Target minimum direct gap within a set of crystals that contain indium

We look for a crystal among 14 crystals that contain indium with a minimum direct gap of 1.647 eV, to within 0.070 eV. Each run covers one candidate, with HSE06+D3(BJ) in VASP 6.6.1. The crystal structures were relaxed beforehand with PBE.

Each candidate's mean atomic mass is known beforehand:

\begin{tabular}{lr}
\hline
candidate & mean atomic mass (u) \\
\hline
RbInTe2 (I4/mcm) & 113.87 \\
Cs2InAgBr6 (Fm-3m) & 96.79 \\
AlInO3 (P6\_3/mmc) & 37.96 \\
AlIn2As2P (I-4m2) & 72.91 \\
GaIn2P3 (I-4m2) & 65.38 \\
AlIn3As4 (Pmm2) & 83.89 \\
ZnIn4SiN6 (Cm) & 53.07 \\
InP (zinc blende) & 72.90 \\
AlIn5As4P2 (Cm) & 80.23 \\
AlInS3 (P6\_3/mmc) & 47.60 \\
InCuO2 (R-3m) & 52.59 \\
AlIn5P6 (P3m1) & 65.58 \\
Ga2InP3 (P6\_3mc) & 57.86 \\
In4As3P (Cm) & 89.38 \\
\hline
\end{tabular}

For crystals that contain indium, earlier results link a higher mean atomic mass mostly to a smaller minimum direct gap. The next candidate is chosen accordingly.

1. Starting with AlIn2As2P, we obtain a minimum direct gap of 1.249 eV.
2. Since the value is too low, we pick GaIn2P3, whose mean atomic mass is lower at 65.38 u. The result is 1.483 eV.
3. A straight line through the last two results puts the target at a mean atomic mass of about 60.10 u. Of the remaining candidates, Ga2InP3 comes nearest (57.86 u) and gives 1.683 eV.

The target of 1.647 eV is met, and the search ends with this crystal.